# Density of Ge11Sn5 (Pm) as a function of biaxial strain in the (001) plane

Target: a density of 5.26 g/cm³ for Ge11Sn5 (Pm), within 0.01 g/cm³. Variable: biaxial strain in the (001) plane. Method: PET-OMat-S in UPET 0.3.1. The calculations can be done at -0.8, 0, +0.8 and +1.6 % and at no other setting.

At +0.8 %, the first run gives 5.13 g/cm³.

Because stretching a crystal usually lowers its density and the current value is too low, the next setting to try is -0.8 %. This yields 5.26 g/cm³.

That meets the tolerance, and the search stops after two runs.